Finding the biaxial strain in the (0001) plane that gives PdTe2 (CdI2 type) a set phonon-limited resistivity at 300 K

At which biaxial strain in the (0001) plane does PdTe2 (CdI2 type) reach a phonon-limited resistivity at 300 K of 20.1 μΩ cm, within 0.1 μΩ cm? PBEsol calculations in the unnamed code answer this. Runs can be made at -2.4, -1.2, 0, +1.2 and +2.4 % only.

The first run, at 0 %, gives 17.9 μΩ cm. Too low, but which way to go is not yet known. At -2.4 %: 17.5 μΩ cm.

Reversing direction, the run at +1.2 % gives 18.5 μΩ cm. Not far enough yet. Further on, at +2.4 %, the result is 20.0 μΩ cm. The target of 20.1 μΩ cm is met within the tolerance, and the search stops here.